### The ionisation energy as a criterion for choosing among films with (010) faces

There are 16 films with (010) faces to choose from. We look for one with an ionisation energy of 5.4 eV, within 0.1 eV, calculating one candidate at a time with PBEsol in GPAW 26.7.0. The crystal structures had been relaxed beforehand with a different method, LDA.

The band gap of each candidate has been calculated before. The table that follows reports these results.

| candidate | crystal structure | film | band gap (eV) |
|---|---|---|---|
| Si2N2O(010) | Cmc2_1 | 8.2 Å | 3.20 |
| Ta2O5(010) | Cmmm | 12.9 Å | 0.70 |
| Al3GaSbAs3(010) | Cm | 10.2 Å | 0.57 |
| ZnHg2Te2Se(010) | – | 13 Å, Se at the surface | 0.50 |
| ZnCd2Te2Se(010) | Imm2 | 4.3 Å | 1.53 |
| ZnHg2Te2S(010) | – | 13 Å, S at the surface | 0.31 |
| Si2GeN4(010) | P2_1/m | 5.9 Å | 1.66 |
| Li3Zn2SbO6(010) | C2/m | 13.4 Å | 2.50 |
| HfSnS3(010) | Pnma | 3.7 Å | 1.95 |
| ScInCu2O4(010) | C2/m | 8.1 Å | 0.83 |
| SiSe2O6(010) | P2_1/c | 6.5 Å | 2.53 |
| Ge2Sb2Se5(010) | Cm | 11.2 Å | 0.47 |
| SrLiSb(010) | Pnma | 4.7 Å | 0.80 |
| Ga3AlAs4(010) | Cm | 6.0 Å | 0.85 |
| Sb4Te3S3(010) | C2/m | 8.2 Å | 0.76 |
| ZrPbS3(010) | Pnma | 5.6 Å | 1.45 |

Earlier work on films with (010) faces shows a common tendency. Those with the larger band gap mostly also have the higher ionisation energy. The next candidate is chosen with this in mind.

Starting with Ge2Sb2Se5(010), we obtain 4.5 eV. The next candidate, ZrPbS3(010), has a larger band gap of 1.45 eV, since the last result was too low. It gives 5.4 eV. This value is close enough to the target of 5.4 eV. The search among the crystals ends here.